Goal: find the biaxial strain in the (0001) plane at which KCd4P3 (R-3m) has an in-plane stress of 2.31 GPa, give or take 0.30 GPa. Method: PBEsol+D3(BJ) in SIESTA 5.4.2. The runs are limited to the following settings: -3, -1.5, +1.5 and +3 %.

Starting at −1.5 % gives −2.07 GPa.

The value so far is too low. Since more stretching needs more tensile stress, the next run goes to +1.5 %, which gives 1.71 GPa.

The last step went the right way but not far enough, so next is +3 %, further on. It gives 3.19 GPa.

No setting hits the target. +1.5 % and +3 % are neighbours and their results bracket 2.31 GPa, yet both fall outside the tolerance. Best of the two is +1.5 % at 1.71 GPa. Interpolating linearly, the target would be reached near +2.1 %.